One candidate at a time, AM05 calculations in ABINIT 10.8.3 are used to find which of 14 crystals of two elements reaches a density of 4.32 g/cm³, to within 0.30 g/cm³.

For every candidate the mean atomic mass is known beforehand. It is given below.

| candidate | structure | mean atomic mass (u) |
|---|---|---|
| MgS | rock salt | 28.18 |
| SnC | zinc blende | 65.36 |
| MgZn | CsCl type | 44.84 |
| AlAs | zinc blende | 50.95 |
| WP | WC type | 107.41 |
| SrSe | rock salt | 83.30 |
| RbBr | rock salt | 82.69 |
| BN | wurtzite | 12.41 |
| AlW | WC type | 105.41 |
| SrS | rock salt | 59.84 |
| MgTe | rock salt | 75.95 |
| BP | zinc blende | 20.89 |
| NbAl | WC type | 59.94 |
| BeTe | zinc blende | 68.31 |

In earlier results for crystals of two elements, the density is mostly higher where the mean atomic mass is higher. This was taken as a guide for the search among crystals of two elements. The search begins with AlW, which gives 11.51 g/cm³. This is too high, so a crystal with a lower mean atomic mass is taken next: MgS, with 28.18 u. It gives 2.68 g/cm³. Linear estimate: mean atomic mass about 42.52 u. The closest remaining candidate is MgZn, at 44.84 u. Result: 4.29 g/cm³. Result accepted: MgZn, with 4.29 g/cm³ against a target of 4.32 g/cm³, after three runs in all.